**Search over biaxial strain in the (001) plane for a target strain normal to the plane in Pt4Si3Ge (Pm)**

The question is at which biaxial strain in the (001) plane the strain normal to the plane of Pt4Si3Ge (Pm) reaches -0.97 %, within 0.10 %. Calculations with PET-OMAD-S in UPET answer it. Runs are available only at -1, -0.5, +0.5 and +1 %.

The search starts at -1 %. The result is 1.04 %. The last result was too high. The next setting was chosen on the side indicated by a known effect. That effect is that a crystal that is stretched in a plane usually gets thinner across it. With -0.5 %, the value is 0.51 %. From a straight line through the last two runs, the target lies at about +0.90 %. At +1 %, the nearest setting, the result is -0.98 %. No further runs are needed. The tolerance is met.